# Determination of the biaxial strain in the (100) plane at which Hf2S3O (P2_1) attains a specified density

Calculations with PBE in CP2K 2026.2 are carried out at several values of the biaxial strain in the (100) plane until the density of Hf2S3O (P2_1) lies within 0.01 g/cm³ of 6.90 g/cm³. Results can be obtained at -2.4, -1.6, -0.8 and 0 % and at no other setting.

At −1.6 %, the starting point, the result is 6.97 g/cm³. The value so far is too high. Since stretching a crystal usually lowers its density, the next setting is −0.8 %, which gives 6.92 g/cm³. Further along in the same direction, at 0 %, the result is 6.87 g/cm³. The target of 6.90 g/cm³ lies between the results for −0.8 % and 0 %, which are neighbouring settings, but neither falls within the tolerance. The closer of the two is −0.8 %, at 6.92 g/cm³. A linear interpolation between them reaches the target at about −0.48 %.